Using PET-OMAD-S in UPET, we calculate the Young's modulus of 11 crystals that contain strontium one by one until one reaches 115.85 GPa within 5.00 GPa.

The table below lists the volume per atom of every candidate from earlier calculations.

```
candidate      structure  volume per atom (Å³)
BaSrBi6           P4/mmm                  31.7
SrCaRu4P4           Cmmm                  16.7
Sr2VInO6          P4/mmm                  12.7
Sr3CaZn2W2O12         P1                  12.2
Sr4SeS3            Pm-3m                  27.4
BaSrCl4           P4/mmm                  29.6
SrSb2O6            P-31m                  14.6
SrCa3Pb12          Im-3m                  29.1
SrHfPt2             Amm2                  21.5
Sr3PbSe4           Pm-3m                  29.5
SrGaSiH             P3m1                  18.0
```

Among crystals that contain strontium, a larger volume per atom mostly goes with a lower Young's modulus, according to earlier results. The search uses this to pick the next candidate. SrGaSiH comes first and gives 92.88 GPa. Since the value lies below the target, we choose a smaller volume per atom and calculate SrSb2O6 (14.6 Å³), which gives 115.74 GPa. With this result the search finds its crystal and stops after two runs.